## Picking one of the films with (010) faces by its net spin moment per atom

To find which of 11 films with (010) faces had a net spin moment per atom of 0.663 μB (tolerance 0.080 μB), I calculated the net spin moment per atom candidate by candidate using Quantum ESPRESSO with PBEsol.

The table below lists the mean nearest-neighbour distance of each candidate, taken from earlier calculations.

```
candidate,crystal structure,film,mean nearest-neighbour distance (Å)
Mn2AsP(010),Pmc2_1,17.7 Å,2.273
FeCo(010),Cmme,4.0 Å,2.356
HfVO4(010),–,"13 Å, O at the surface",1.922
Nb2CrCN2(010),Imm2,6.5 Å,2.063
Fe3Co2(010),Fmmm,7.9 Å,2.386
BaNiF4(010),Cmc2_1,21.6 Å,2.083
FeNiB(010),Ima2,5.0 Å,2.001
TiVO4(010),Cmmm,9.8 Å,1.874
NiCuRu(010),Imm2,7.2 Å,2.478
Fe2Co2NiPt(010),Amm2,5.5 Å,2.468
FeCo2Ru(010),–,"8 Å, Ru at the surface",2.400
```

For films with (010) faces, a larger mean nearest-neighbour distance had mostly gone with a larger net spin moment per atom in earlier results. I chose candidates with that in mind.

My first pick was FeCo2Ru(010), with a result of 1.779 μB.

Too high, so I moved to a smaller mean nearest-neighbour distance and tried BaNiF4(010), whose mean nearest-neighbour distance is 2.083 Å. The result was 0.333 μB.

The result fell short, so the next pick was Mn2AsP(010), which has a larger mean nearest-neighbour distance (2.273 Å). That gave 0.864 μB.

No untried candidate had a mean nearest-neighbour distance between 2.083 Å and 2.273 Å, which is where the results and the search rule placed the crystal we were after. I closed the search at that point. The closest value came from Mn2AsP(010), at 0.864 μB.